At which share of Na replaced by K does the lattice parameter a of NaH (rock salt) reach 5.4807 Å, within 0.0300 Å? We answer this with PBEsol calculations in Quantum ESPRESSO. Settings available for runs: 0, 25, 50, 75 and 100 %. Intermediate values are not covered.

The search begins at 25 %, with a result of 5.0495 Å. The result lies below the target. To find the direction, a second run at 50 % follows, giving 5.2519 Å.

From a linear estimate the target lies at about 78 %. Running at the nearest setting, 75 %, yields 5.4245 Å. This moves toward the target without reaching it. Going on to 100 % gives 5.5738 Å. Between 75 % and 100 % there is no further setting, and the target 5.4807 Å lies between their results. Neither is within the tolerance. The closest result is 5.4245 Å, from 75 %. Interpolating linearly, the target would be met at about 84 %.